## Dependence of the shortest interatomic distance of MgTe (wurtzite) on pressure

At which pressure does MgTe (wurtzite) attain a shortest interatomic distance of 2.56 Å, to within 0.01 Å? This was determined from PBE calculations performed with the unnamed code. Calculations are available only at the following settings: 0, 3, 4.5, 7.5, 9, 10, 15, 22.5 and 30 GPa.

We began at 0 GPa, which yields 2.82 Å. Because pressure usually brings the atoms closer together, a value that is too high indicates on which side the target lies. The next run was therefore made at 7.5 GPa and yielded 2.67 Å. From a linear estimate based on the last two runs, the target should be reached near 13.0 GPa. The run at 15 GPa, the nearest available setting, gives 2.58 Å. The value approached the target but did not reach it. A run further along, at 22.5 GPa, gives 2.56 Å. The result is within the tolerance, so no further runs were required.